At what biaxial strain in the (110) plane does the band gap of GaCuS2 (I-42d) reach 1.456 eV, to within 0.010 eV? We answer this with calculations using r2SCAN in VASP. The set of available settings is limited to -3.6, -2.4, -1.2 and 0 %.

Starting at 0 %, we obtain 1.256 eV.

At the extreme setting the value is too low. With no setting further out to try, the search has to continue on the opposite side, and -1.2 % is the next candidate. Its result is 1.334 eV.

From a straight line through the two most recent points, the target lies near -3.1 %. At -3.6 %, the nearest available setting, the result is 1.456 eV.

This is within the tolerance, so the search stops here.